For CoSi2 (fluorite), we search for the pressure that gives a lattice parameter a of 5.319 Å, with a tolerance of 0.003 Å. The calculations use r2SCAN in GPAW 26.7.0. You can pick from 0, 1.5, 3, 4.5 and 6 GPa, and no other settings are possible for the runs.

The first setting is 0 GPa, which gives 5.331 Å.

It helps to remember that pressure usually shortens the lattice parameters. Our value is too high, so 3 GPa is the next setting on the right side, and it gives 5.305 Å.

From the last two runs, a linear estimate puts the target at roughly 1.4 GPa. We run at 1.5 GPa, as close as we can get, and obtain 5.318 Å.

This is within the tolerance of the target, so the search stops here.

Below is the full list of runs, kept in the order in which they were made.

```
pressure (GPa)  a (Å)
0               5.331
3               5.305
1.5             5.318
```